Which of the 12 crystals that contain nitrogen has a maximum zone-centre phonon frequency without LO shift of 184 cm⁻¹? A result within 30 cm⁻¹ is accepted, and the maximum zone-centre phonon frequency without LO shift is obtained for each candidate separately from LDA calculations in SIESTA 5.4.2.

The table below lists the mean nearest-neighbour distance of the candidates, taken from earlier calculations.

```
candidate    structure  mean nearest-neighbour distance (Å)
ScN          rock salt                               2.2166
InBPN             P3m1                               1.8129
GaIn2As2N         Imm2                               2.2454
Ti3CN2           P-3m1                               2.0983
Sc2Al3In3N8       Cmm2                               1.9869
InSn2N        P6_3/mmc                               2.6213
AlN          rock salt                               2.0079
ZrNbN2           P-6m2                               2.2087
Mg3H3N           Pm-3m                               2.0907
HfN          rock salt                               2.2321
MgSnN2            P3m1                               2.0458
YInN2           P4/mmm                               2.3746
```

Among crystals that contain nitrogen, a larger mean nearest-neighbour distance has mostly been found to go with a lower maximum zone-centre phonon frequency without LO shift. The choice of candidates is guided accordingly.

The first candidate is Sc2Al3In3N8, and its maximum zone-centre phonon frequency without LO shift is found to be 708 cm⁻¹.

The value lies above the target. A candidate with a larger mean nearest-neighbour distance is therefore needed, and YInN2, with 2.3746 Å, is calculated, giving 471 cm⁻¹.

A value above the target calls for a crystal with a larger mean nearest-neighbour distance. The choice falls on InSn2N (2.6213 Å), which yields 201 cm⁻¹.

Since the target of 184 cm⁻¹ is met within the tolerance, this crystal is taken as the answer.